Using GPAW with r2SCAN, we search for the biaxial strain in the (001) plane giving MgO (rock salt) an in-plane stress of 2.998 GPa, within 0.600 GPa. Only the settings -1.6, -0.8, +0.8 and +1.6 % are available for runs.

We start at -1.6 % and obtain -6.149 GPa.
So far the result is too low. Given that more stretching needs more tensile stress, -0.8 % is the natural next step, and it gives -2.922 GPa.
The linear estimate from the last two runs is about +0.67 %. At +0.8 %, the nearest setting available, the result is 2.640 GPa.
That is close enough to the target of 2.998 GPa, and the search stops here.